Tuning the thickness of a film with (010) faces to reach a chosen density of states near the Fermi level in FeNiB2 (Amm2)

Here is the question. At which thickness of a film with (010) faces does the density of states near the Fermi level of FeNiB2 (Amm2) reach 0.560 states/eV per atom, within 0.010 states/eV per atom? We answer it with PBE calculations in GPAW 26.7.0. The catch is that runs exist for 4.4, 5.8, 7.3 and 8.7 Å and for nothing in between.

At 8.7 Å, the first run gives 0.530 states/eV per atom.

At the extreme setting used first, the computed value is too low. The remaining settings lie on a single side, and 7.3 Å is taken next. It gives 0.561 states/eV per atom. That is close enough to the target. The search took two runs.